This section determines the biaxial strain in the (001) plane that brings the density of ZnSnAsP (I2_12_12_1) to 4.771 g/cm³ within 0.010 g/cm³. The calculations use PBE in VASP 6.6.1. We can run the calculation only at -2, -1, 0, +1 and +2 %.

We begin at -2 % and obtain 4.978 g/cm³.

The value so far is too high. Since stretching a crystal usually lowers its density, the next run moves to -1 %, which gives 4.923 g/cm³.

A straight line through the last two runs reaches the target at about +1.8 %. The nearest available setting is +2 %, and it gives 4.772 g/cm³.

This lies within the tolerance, and the search ends after three runs.

The following table lists every run described above, in the order in which it was made.

```
strain (%)  density (g/cm³)
-2                    4.978
-1                    4.923
2                     4.772
```